For GaInSeS (P-6m2), we look for the biaxial strain in the (0001) plane that gives a band gap of 0.53 eV, accepting a deviation of 0.04 eV. The runs are done with Quantum ESPRESSO at the rVV10 level. Structural relaxation was done beforehand, with PBE+D3(BJ). In this protocol, the allowed settings are fixed to -2, -1, 0 and +1 %. Intermediate settings cannot be run.

The starting point is 0 %, with a result of 0.47 eV. Too low. To learn the direction, we make a second run at -1 %, which yields 0.65 eV. Between -1 % and 0 % there is no further setting to try. Their results bracket the target of 0.53 eV, but neither lies within the tolerance, so the search stops here. We report 0 % as the closest, with 0.47 eV, and note that a linear interpolation places the target at about -0.3 %.